Locating a prescribed ionisation energy among films that contain zinc

Of 10 films that contain zinc, one with an ionisation energy of 6.26 eV, within 0.07 eV, is sought. Each candidate is calculated in turn with PBE0@PBE in GPAW 26.7.0. The crystal structures were relaxed beforehand with PBE. Earlier calculations give the following values of band gap for the candidates.

| candidate | crystal structure | film | band gap (eV) |
|---|---|---|---|
| ZnCdTe2(11-20) | R3m | 4.5 Å | 3.55 |
| MgZnO2(100) | Pmn2_1 | 5.0 Å | 4.67 |
| ZnCd3Te2Se2(11-20) | P3m1 | 11.1 Å | 2.58 |
| ZnS(10-10) | P6_3mc | 4.4 Å | 2.51 |
| MgZnCdTe3(11-20) | P3m1 | 4.5 Å | 3.76 |
| CdZnS2(11-20) | R3m | 6.0 Å | 3.73 |
| Li2ZnCdP2(11-20) | R3m | 4.2 Å | 2.81 |
| MgZnF4(100) | Cmmm | 13.4 Å | 7.41 |
| ZnO(10-10) | wurtzite | 11.4 Å | 3.21 |
| ZnSiN2(11-20) | R3m | 4.6 Å | 3.02 |

The choice is guided by earlier results for films that contain zinc, in which those with a larger band gap mostly also have a higher ionisation energy. First, MgZnO2(100). Result: 7.53 eV. Too high. Next candidate, smaller in band gap: ZnCdTe2(11-20) (3.55 eV), with 6.30 eV. The result matches the target 6.26 eV, so this is the crystal looked for. The search stops after two runs.